Determination of the biaxial strain in the (110) plane at which KNbO3 (cubic perovskite) attains a target mean nearest-neighbour distance

Target: a mean nearest-neighbour distance of 2.1614 Å (tolerance 0.0020 Å) for KNbO3 (cubic perovskite), adjusted through the biaxial strain in the (110) plane. Method: SevenNet-0+D3(BJ), SevenNet 0.13.0. The computed settings are restricted to -2.25, -1.5, -0.75 and 0 %.

The initial calculation at -2.25 % yields 2.1517 Å. The value obtained so far is too low, and stretching a crystal usually moves its atoms apart. The search therefore moved to -1.5 %, where the result is 2.1627 Å. With this result inside the tolerance, the search is complete. It required two runs. Interpolation between the runs places exactly 2.1614 Å at about -1.589 %.